The question is at which pressure the density of AlCuTe2 (P3m1) reaches 5.67 g/cm³, within 0.02 g/cm³. Calculations with LDA+U in Quantum ESPRESSO answer it. No runs can be made at settings other than 0, 2, 4 and 6 GPa.

The search starts at 0 GPa. The result is 5.34 g/cm³.

The last result was too low. It follows from physics that pressure raises the density. The search accordingly proceeds to 2 GPa. The run gives 5.51 g/cm³.

The last two results define a straight line. It meets the target near 3.9 GPa. The next run is at 4 GPa, the nearest available setting, and gives 5.68 g/cm³.

The target of 5.67 g/cm³ is met within the tolerance. The search stops here.

The table that follows records each run of the procedure above in its order of execution.

| pressure (GPa) | density (g/cm³) |
|---|---|
| 0 | 5.34 |
| 2 | 5.51 |
| 4 | 5.68 |